### Which of the crystals of space group R-3m has the wanted maximum zone-centre phonon frequency without LO shift

Candidates: 14 crystals of space group R-3m. Wanted: a maximum zone-centre phonon frequency without LO shift of 467 cm⁻¹, tolerance 10 cm⁻¹. The maximum zone-centre phonon frequency without LO shift is computed candidate by candidate with LDA in VASP 6.6.1.

Table of bulk moduli, one per candidate, from earlier calculations:

| candidate | bulk modulus (GPa) |
|---|---|
| NaAsF4 | 75 |
| NaSbF4 | 63 |
| AlGaAu2O4 | 201 |
| AlAuO2 | 209 |
| LiAlTe2 | 42 |
| Li5Br2Cl3 | 38 |
| NaInF4 | 77 |
| NaBiF4 | 59 |
| SrCaS2 | 63 |
| NaInO2 | 110 |
| NaRhO2 | 143 |
| NaPF4 | 78 |
| Ba2NCl | 52 |
| RbKSn2O3 | 34 |

The search relies on earlier results for crystals of space group R-3m. In these, the maximum zone-centre phonon frequency without LO shift is mostly higher where the bulk modulus is higher.

The search starts with LiAlTe2, which gives 345 cm⁻¹.

The result is below the target. NaPF4 has a higher bulk modulus (78 GPa) and is tried next. It gives 459 cm⁻¹.

This is the crystal that was looked for. The search ends here.